We search 12 crystals of space group I-4m2 for a bulk modulus of 135.53 GPa, within 5.00 GPa, running MACE-MPA-0 in MACE 0.3.16 for one candidate at a time. For each candidate, the volume per atom from earlier calculations is listed here.

```
candidate  volume per atom (Å³)
Na2LaLuO4                 14.77
MnCdTeSe                  31.33
CdCo2O3                   13.67
BaCuRuAs2                 21.51
HfCoNiSi2                 13.56
In5As4P                   29.05
Si3GeC2                   13.31
In2BAsP2                  21.67
YCoCuP2                   14.45
HfCoPdSi2                 14.54
AlIn2N3                   13.95
MgZn4S5                   20.78
```

Earlier results for crystals of space group I-4m2 show that those with a larger volume per atom mostly have a lower bulk modulus. We use this to guide the choice.

Candidate one: BaCuRuAs2. Result: 60.17 GPa.

Because the result is too low, Si3GeC2 is calculated next. Its volume per atom of 13.31 Å³ is smaller, and it yields 143.90 GPa.

The linear estimate from the last two results points to a volume per atom near 14.13 Å³. The nearest remaining crystal is AlIn2N3 (13.95 Å³), which gives 136.81 GPa.

This crystal meets the target, and the search ends after three runs.